## Biaxial strain in the (001) plane needed for a given volume per atom in NbMoN2 (Imm2)

Goal: find the biaxial strain in the (001) plane at which the volume per atom of NbMoN2 (Imm2) reaches 10.673 Å³, within 0.030 Å³. Calculations with r2SCAN in VASP. Runs are possible only at -1.5, 0, +1.5 and +3 %.

Starting at 0 %: 10.470 Å³. As stretching a crystal usually gives it more volume, a value that is too low calls for a step toward +3 %. That run gives 10.915 Å³.

Straight-line estimate: +1.4 %. Next run at +1.5 %, the nearest available, returns 10.691 Å³. This result is close enough to 10.673 Å³, and the search ends.